At which biaxial strain in the (0001) plane does C (P6_3/mmc) reach a mean nearest-neighbour distance of 1.477 Å, within 0.002 Å? We determine this by vdW-DF calculations with SIESTA. Keep in mind that calculations are possible at 0, +1, +2 and +3 % and at no other settings.

At 0 %, the first calculation gives 1.448 Å. Known from physics: stretching a crystal usually moves its atoms apart. With the current value too low, the search moves to +2 % and obtains 1.477 Å. The target is reached within the tolerance after two runs, and the search is complete.